## Finding a target band gap among crystals of space group P2_12_12_1

In this exercise I search 9 crystals of space group P2_12_12_1 for a band gap of 3.6 eV, within 0.1 eV, calculating one candidate at a time with PBEsol in GPAW.

Here is the formation energy of each candidate, as known from previous calculations.

| candidate | formation energy (eV/atom) |
|---|---|
| LaAgSe2 | -1.235 |
| NaAs | -0.362 |
| BaGeO3 | -2.312 |
| SnF2 | -2.238 |
| PbF2 | -2.273 |
| LuAgSe2 | -1.135 |
| BaSiO3 | -2.980 |
| GeF2 | -2.073 |
| Ag2Se | -0.044 |

Among crystals of space group P2_12_12_1, earlier results show that a higher formation energy mostly comes with a smaller band gap. So I use the formation energy to decide which candidate to try.

My first calculation is for SnF2, which gives 3.1 eV. This is too low, so I take a crystal with a lower formation energy next: BaGeO3, whose formation energy is -2.312 eV/atom. It gives 3.7 eV. This is the crystal I was looking for, so the search ends after two runs.